## Locating a wanted density among crystals of two elements

This section seeks, among 10 crystals of two elements, a crystal whose density equals 4.8 g/cm³ to within 0.4 g/cm³, with each candidate calculated in turn using BLYP as implemented in Quantum ESPRESSO 7.5.

The search can draw on the mean atomic mass, known for every candidate and set out in the table below.

```
candidate    structure  mean atomic mass (u)
VB2             P6/mmm                    24
TaC            WC type                    96
HfN          rock salt                    96
ZnO        zinc blende                    41
Si3C             P-4m2                    24
ZrB2            P6/mmm                    38
AlNi         CsCl type                    43
TaC           P6_3/mmc                    96
SiC3             P-4m2                    16
SiO2            P6_322                    20
```

Previous results for crystals of two elements suggest a common trend: where the mean atomic mass is higher, the density is mostly higher as well, and the search draws on this.

1. The search opens with ZrB2, for which the density comes to 5.9 g/cm³.
2. Because the value exceeds the target, VB2 is tried next, since its mean atomic mass of 24 u is lower. It returns 5.0 g/cm³.

It follows that this is the crystal being looked for, found after two runs.